What strain along [010] under uniaxial stress gives TiSi2 (Fddd) the uniaxial stress we want?

The aim is to find the strain along [010] under uniaxial stress that gives TiSi2 (Fddd) a uniaxial stress of −4.06 GPa, within 0.50 GPa. This is worked out with a series of calculations using PBE in VASP. Runs are possible at -1.5, -0.75, +0.75 and +1.5 %, and at no other settings.

At −0.75 %, the first calculation comes out at −2.42 GPa. With the current value too high, we can use a simple physical fact. More stretching needs more tensile stress. Following this, the search moves to −1.5 % and obtains −4.95 GPa. The target of −4.06 GPa turns out to lie in a gap between two neighbouring settings, −1.5 % and −0.75 %. Neither result is within the tolerance, so no setting qualifies. The closer one is −1.5 %, with −4.95 GPa, and a straight-line estimate between them places the target at about −1.24 %.